# Setting the mean nearest-neighbour distance of BaSi (Cmcm) by pressure

At which pressure does the mean nearest-neighbour distance of BaSi (Cmcm) reach 2.8947 Å, within 0.0020 Å? PBEsol calculations in SIESTA 5.4.2 are used to find out. Runs are available only at 0, 0.5, 1 and 1.5 GPa.

The first run, at 0 GPa, gives 2.9249 Å. The current value is too high, and pressure usually brings the atoms closer together. This points to 0.5 GPa as the next setting. It gives 2.9141 Å.

From the last two runs, a straight line places the target at roughly 1.40 GPa, so the nearest available setting, 1.5 GPa, is run next and gives 2.8937 Å. The result matches the target of 2.8947 Å within the tolerance, so the search stops after three runs.

The following table gives every run in the sequence in which it was carried out.

| pressure (GPa) | mean nearest-neighbour distance (Å) |
|---|---|
| 0 | 2.9249 |
| 0.5 | 2.9141 |
| 1.5 | 2.8937 |